The aim is to find the strain along [0001] under uniaxial stress that brings the mean nearest-neighbour distance of ScInN2 (R-3m) to 2.292 Å, to within 0.001 Å. Each run is a calculation with PBE in the unnamed code. Calculations are available only at -1.5, 0, +1.5 and +3 %.

The search begins at +3 %, which gives 2.299 Å. The value found up to this point is too high. Stretching a crystal usually moves its atoms apart, so the search moves to 0 %, where the result is 2.286 Å. A straight line through the last two runs reaches the target at about +1.4 %. The nearest available setting is +1.5 %, which gives 2.292 Å. That is close enough to the target of 2.292 Å, and the search stops here.

The runs are listed here in the order in which they were made.

```
strain (%)  mean nearest-neighbour distance (Å)
3                                         2.299
0                                         2.286
1.5                                       2.292
```